Which biaxial strain in the (0001) plane gives Ga3InP4 (R3m) a density of 4.468 g/cm³, within 0.020 g/cm³? Runs with PBEsol in Quantum ESPRESSO are carried out until this is settled. Calculations can be carried out only at the following settings: -3, -1.5, 0, +1.5 and +3 %.

Starting at 0 %, the value comes out as 4.355 g/cm³.
The value obtained so far is too low. Since stretching a crystal usually lowers its density, the next run uses -3 %, which gives 4.557 g/cm³.
A linear estimate from the last two runs places the target near -1.7 %. We therefore run at -1.5 %, the closest setting available, and obtain 4.455 g/cm³.
This result lies within the tolerance of the target, and the search ends here.

The following table records each of the preceding runs, arranged in the order in which they were made.

```
strain (%)	density (g/cm³)
0	4.355
-3	4.557
-1.5	4.455
```